Among 9 crystals that contain bismuth, a crystal is sought with a maximum zone-centre phonon frequency without LO shift of 228 cm⁻¹, within a tolerance of 10 cm⁻¹. The maximum zone-centre phonon frequency without LO shift of each candidate is calculated in turn with PET-MAD-S 1.6, using UPET 0.3.1.

Previous calculations supply the following values of the mean nearest-neighbour distance for the candidates.

| candidate | mean nearest-neighbour distance (Å) |
|---|---|
| YPdBi (half-Heusler) | 2.8945 |
| LiHg2Bi (Heusler) | 3.1851 |
| Li3Al2Bi2 (C2/m) | 2.8094 |
| CaCdBiF (P4/nmm) | 2.6982 |
| GaInBi2 (R-3m) | 3.0124 |
| Mg3Bi2 (P-3m1) | 2.9559 |
| Li2CuBi (Heusler) | 2.7924 |
| Sn2Bi2Te4Se (Cm) | 2.9642 |
| AgBiF4 (Cmmm) | 2.2865 |

Previous results for crystals that contain bismuth indicate that the maximum zone-centre phonon frequency without LO shift is mostly lower where the mean nearest-neighbour distance is larger. This relation informs the selection. AgBiF4 is calculated first and gives 433 cm⁻¹. The result lies above the target. A candidate with a larger mean nearest-neighbour distance is therefore selected, namely CaCdBiF, at 2.6982 Å, and its calculation yields 222 cm⁻¹. The search thus concludes with CaCdBiF, whose value of 222 cm⁻¹ meets the target.